For InBiPBr (single layer), I searched for the biaxial strain in its plane that brings the film height to 4.73 Å ± 0.01 Å. All runs used MS2 in GPAW 26.7.0. Calculations can be carried out at 0, +1, +2 and +4 % and at no other setting.

I began with a run at +2 %, which gave 4.82 Å. With the value too high and only one run done, I chose +1 % as a probe. It gave 4.87 Å. A straight line through the last two runs reaches the target at about +3.8 %. The nearest available setting is +4 %, which gave 4.73 Å. The result lies within the tolerance of the target, so no further runs are needed.